Here the target is a volume per atom of 16.049 Å³ for Cu3Ag3Sn2 (Pmm2), within 0.010 Å³, and the quantity we vary is the biaxial strain in the (001) plane. Calculations are done with PBEsol in the unnamed code. Keep in mind that calculations are available only at -3, -2, -1 and 0 %, so the answer has to be one of these settings.

We start at 0 % and obtain 16.136 Å³. So far the result is too high. Recall that stretching a crystal usually gives it more volume. Following that, we try -2 % next and obtain 15.994 Å³. From the last two runs, a linear estimate gives roughly -1.2 %. The closest available choice is -1 %, where we find 16.051 Å³. The target is met within the tolerance, and the search is complete.